# Matching a wanted effective hole mass across crystals of space group P3m1

Among 9 crystals of space group P3m1, we look for one with an effective hole mass of 3.085 mₑ, to within 0.030 mₑ. Candidates are calculated one after another with WC in GPAW 26.7.0. The structures used here come from an earlier relaxation with r2SCAN.

From earlier calculations, the candidates have the following band gaps:

```
candidate	band gap (eV)
Ga3InP4	0.8
Cd2Pb2Te3Se	1.1
GaB2SbP2	0.3
Al2Ga6AsP7	1.2
MgZn2SeS2	1.6
TiSiSn2O8	3.0
Ga3In3AsP5	0.5
GaIn5P6	0.4
Ga3InN4	0.7
```

The choice of candidate rests on a trend from earlier results for crystals of space group P3m1. Those with a larger band gap mostly show a larger effective hole mass.

The calculation for GaB2SbP2, the first candidate, gives 0.234 mₑ.

This is too low, so the next candidate has a larger band gap: MgZn2SeS2, at 1.6 eV. It gives 0.351 mₑ.

The result is too low. With a larger band gap of 3.0 eV, TiSiSn2O8 is next and gives 3.078 mₑ.

The match is within the tolerance, so the search over crystals is complete.